### Search over biaxial strain in the (001) plane for a target density of Y2Re4SiGeC2 (Amm2)

Runs with SevenNet-0 in SevenNet were carried out on Y2Re4SiGeC2 (Amm2) to find the biaxial strain in the (001) plane that gives a density of 10.69 g/cm³, within 0.02 g/cm³. Calculations can be carried out only at the following settings: 0, +0.8, +1.6 and +2.4 %.

A first run was made at 0 %, giving 10.89 g/cm³.

It is known that stretching a crystal usually lowers its density. As the current value is too high, +1.6 % is chosen for the next run, and a value of 10.74 g/cm³ is obtained.

A straight line through the last two runs reaches the target at about +2.13 %. The nearest available setting, +2.4 %, was run next and gave 10.66 g/cm³.

With +2.4 %, the closest result of 10.66 g/cm³ is obtained, but it is not within the tolerance. The target of 10.69 g/cm³ is enclosed by the results for the neighbouring settings +1.6 % and +2.4 %. If a straight line is drawn between these two results, the target is reached at about +2.10 %.